**Screening of crystals of three elements for a target minimum direct gap**

The aim of this search is to identify, among 15 crystals of three elements, one whose minimum direct gap equals 0.56 eV to within 0.10 eV. Each candidate was calculated individually with GPAW at the HSE06@PBE level. Prior to these calculations, the geometries were optimised with PBE+D3(BJ). The mean atomic mass of each candidate is already known and is listed below.

```
candidate          mean atomic mass (u)
Si3As2O9 (P6_3/m)                 27.01
Bi4SeS5 (Pm)                     107.52
HfSnO4 (P-3m1)                    60.20
ZnSnO2 (P4/nmm)                   54.02
Sb4Te3S3 (Cm)                     96.60
AgIO4 (I-42m)                     49.79
YGaSe3 (P3m1)                     79.11
Sn3SeS5 (Cm)                      66.16
ZrPCl (P3m1)                      52.55
BiSeCl (Pnma)                    107.80
GaIn3Se4 (Pm)                     91.26
Hf2Se3S (C2/m)                   104.33
Mo2SeS3 (P-6m2)                   61.18
WMo3S8 (Pm)                       60.68
Ga3InSe4 (Cm)                     79.98
```

Previous results for crystals of three elements show a general tendency for the minimum direct gap to be smaller when the mean atomic mass is higher, and candidates were chosen with this in mind.

1. The calculation for ZrPCl, the first candidate, gives 2.78 eV.
2. Since the result is too high, a candidate with a higher mean atomic mass was selected, namely Sb4Te3S3 (96.60 u), which gives 0.54 eV.

Its value matches the target of 0.56 eV within the tolerance, so this is the crystal being looked for.